## Finding the pressure that gives WC (WC type) a target basal-plane product of resistivity and mean free path

At which pressure does the basal-plane product of resistivity and mean free path of WC (WC type) come to 22.986 ×10⁻¹⁶ Ω m², within 0.030 ×10⁻¹⁶ Ω m²? Calculations with PBEsol in the unnamed code answer the question. The data set contains runs at 0, 2.5, 5 and 7.5 GPa only.

Starting at 0 GPa, the calculation gives 23.510 ×10⁻¹⁶ Ω m².

A value that is too high at the outermost setting leaves only one direction open. The search therefore tries 5 GPa next and obtains 23.133 ×10⁻¹⁶ Ω m².

The last two runs, joined by a straight line, point to about 6.9 GPa. The closest available setting, 7.5 GPa, gives 22.988 ×10⁻¹⁶ Ω m².

With this result inside the tolerance, the search is complete.